Among 12 crystals that contain titanium, I want the one whose effective hole mass comes to 0.707 mₑ within 0.060 mₑ. The effective hole mass is calculated with SCAN in VASP, candidate by candidate. Structure relaxation was done earlier, with r2SCAN. The minimum direct gap of every candidate is known from earlier calculations. I list them here.

| candidate | minimum direct gap (eV) |
|---|---|
| TiSi2GeO8 (P3m1) | 5.1 |
| Ti4PdPt3Sn4 (P-43m) | 0.9 |
| MgTiO3 (R3c) | 4.1 |
| ZrTiGe2O6 (Amm2) | 2.8 |
| TiO2 (Pbca) | 2.7 |
| Ba2TiPbO6 (P4/mmm) | 1.5 |
| TiSiC2 (P3m1) | 1.6 |
| TiSiO4 (P-3m1) | 3.7 |
| Sr2TiPbO6 (P4/mmm) | 1.4 |
| BaTiO3 (I4/m) | 2.9 |
| TiSi2O6 (C222) | 4.7 |
| TiGeO4 (P2_1/c) | 1.9 |

Earlier results for crystals that contain titanium show that those with a larger minimum direct gap mostly have a larger effective hole mass. I use this to choose the next candidate. I start with TiO2: 1.507 mₑ. Too high. I switch to a smaller minimum direct gap, choosing Ti4PdPt3Sn4 at 0.9 eV: 0.723 mₑ. This is the crystal sought. Search finished after two runs.